Goal: among 13 crystals that contain tellurium, find one with a maximum zone-centre phonon frequency without LO shift of 154 cm⁻¹ within 7 cm⁻¹. The maximum zone-centre phonon frequency without LO shift is computed with PET-MAD-S 1.6 in UPET 0.3.1 for one candidate after another. The table below lists the volume per atom of each candidate from earlier calculations.

| candidate | volume per atom (Å³) |
|---|---|
| Cd3PbTe4 (R3m) | 37.9 |
| ZnCdTe2 (P-4m2) | 31.7 |
| In2TeS (Ima2) | 29.9 |
| CdTe (wurtzite) | 35.2 |
| Mg5ZnTe6 (P-31m) | 26.0 |
| CdHg2Te2S (P3m1) | 32.1 |
| GeAs2Te2S2 (I-4m2) | 24.7 |
| BeTe (zinc blende) | 22.7 |
| Ga2Ag2Te3Se (Fmm2) | 25.4 |
| ZnSnTe2 (P-4m2) | 36.2 |
| Zn6TeSe3S2 (Pm) | 22.6 |
| Li2AlInTe4 (I-4) | 31.6 |
| Pd2Te2SeS (Pm) | 22.0 |

Earlier results for crystals that contain tellurium show that those with a larger volume per atom mostly have a lower maximum zone-centre phonon frequency without LO shift. This relation guides the choice among the candidates.

The first candidate is CdHg2Te2S, with a maximum zone-centre phonon frequency without LO shift of 236 cm⁻¹. Above the target, so next comes ZnSnTe2, whose volume per atom is larger at 36.2 Å³. It gives 160 cm⁻¹. This crystal meets the criterion, so I stopped after two runs.